# Which of the crystals of space group P-43m has the desired lattice parameter a?

The task is to find, among 12 crystals of space group P-43m, a crystal with a lattice parameter a of 6.420 Å, give or take 0.090 Å. Calculations with vdW-DF-cx, carried out in SIESTA 5.4.2, are made for one candidate after another. Each candidate's mean atomic mass, known beforehand, appears in the table that follows.

| candidate | mean atomic mass (u) |
|---|---|
| Cd4Te3Se | 114 |
| In4AsP3 | 78 |
| Mg3Sb2As4 | 68 |
| Ga4SbN3 | 55 |
| Cu3AgBr4 | 77 |
| Mg3Sb2P4 | 49 |
| CuAg3Br4 | 88 |
| Zn4TeSe3 | 78 |
| TaCu3S4 | 62 |
| InB3N4 | 25 |
| LiAlF4 | 18 |
| Ga4AsN3 | 49 |

Earlier results for crystals of space group P-43m show that those with a higher mean atomic mass mostly have a larger lattice parameter a as well. This trend guides the choice of which candidate to try next.

The first candidate is Ga4SbN3, and its lattice parameter a comes out as 4.990 Å.

That result is too low, so a crystal with a higher mean atomic mass comes next: Cd4Te3Se, whose mean atomic mass is 114 u. It gives 6.392 Å.

With that, the search is over, since this crystal matches the target within the tolerance after two runs.